## Finding a crystal with a set minimum optical phonon frequency among crystals that contain platinum

This search covers 10 crystals that contain platinum. It looks for a minimum optical phonon frequency of 40 cm⁻¹, within 5 cm⁻¹. Each run is an AM05 calculation in SIESTA for a single candidate. The following table gives each candidate with its mean atomic mass, known beforehand.

| candidate | structure | mean atomic mass (u) |
|---|---|---|
| HfPtGe | half-Heusler | 148.73 |
| TiPtGe | half-Heusler | 105.19 |
| ZnPt3 | Cu3Au type | 162.66 |
| NiPt | P4/mmm | 126.89 |
| Cd2AuPtPb2 | F222 | 171.88 |
| LiPtSi | half-Heusler | 76.70 |
| ZrPtGe | half-Heusler | 119.64 |
| TiPt3 | Cu3Au type | 158.28 |
| AlPt2 | I4/mmm | 139.05 |
| Fe3Pt | Cu3Au type | 90.65 |

Guide for the search: earlier results for crystals that contain platinum. In these, the minimum optical phonon frequency is mostly lower where the mean atomic mass is higher.

The first calculation is for AlPt2. The result is 81 cm⁻¹. The value lies above the target. So the next candidate should have a higher mean atomic mass. TiPt3 is chosen, at 158.28 u. Its result is 110 cm⁻¹. The result for TiPt3 moved away from the target. This goes against the rule of thumb. The mean atomic mass is not all that counts. Since the value is too high, Cd2AuPtPb2 follows. Its mean atomic mass of 171.88 u is higher. The calculation gives 39 cm⁻¹. The tolerance is met. This crystal is the result of the search.